A search was made for the strain along [11-20] under uniaxial stress at which the mean nearest-neighbour distance of AgBiSe2 (R-3m) equals 2.8425 Å to within 0.0010 Å, using PBEsol as implemented in VASP 6.6.1. Calculations are available only at 0, +1.2, +2.4 and +3.6 %, so the search is confined to these settings.

A first run at +3.6 % produces 2.8151 Å. With the first run placed at one end of the range of settings and its result too low, the remaining candidates all lay on one side, and the following run, at +1.2 %, gave 2.8350 Å. A straight line through the last two results reaches the target at about +0.3 %. The nearest available setting is 0 %, which gives 2.8429 Å. That result falls within the tolerance, which brought the search to an end.

All runs mentioned in the preceding account are summarized below in their original order.

| strain (%) | mean nearest-neighbour distance (Å) |
|---|---|
| 3.6 | 2.8151 |
| 1.2 | 2.8350 |
| 0 | 2.8429 |